At which biaxial strain in the (001) plane does the strain normal to the plane of HfTiO4 (Pnc2) reach 1.29 %, within 0.20 %? Calculations with RPBE in VASP are used to find out. No setting other than -2.4, -1.2, +1.2 and +2.4 % is available for a run.

Starting at −2.4 %, the calculation returns 2.66 %. So far the result is too high. It is known that a crystal that is stretched in a plane usually gets thinner across it. The search therefore moves to +1.2 %, which gives −1.19 %. The last two runs, joined by a straight line, meet the target near −1.1 %. Of the available settings, −1.2 % is closest. It gives 1.26 %. This is within the tolerance, and the search ends.